This search looks for the biaxial strain in the (0001) plane that gives CdH2O2 (P-3m1) an elastic constant C12 of 58.5 GPa. The tolerance is 0.4 GPa. Each run uses PBE+D3(BJ) in Quantum ESPRESSO. The search is limited to -2.4, -1.6, -0.8 and 0 %. Runs cannot be made at any other setting.

The first run is at 0 %. It gives 52.9 GPa. No setting lies past the one used first. That first value was too low. The search can therefore move in one direction only. It moves to −0.8 %, which gives 55.5 GPa. The last two runs define a straight line. It meets the target near −1.72 %. The run is made at −1.6 %, the nearest setting, and gives 58.5 GPa. That is close enough to 58.5 GPa. No further runs are needed.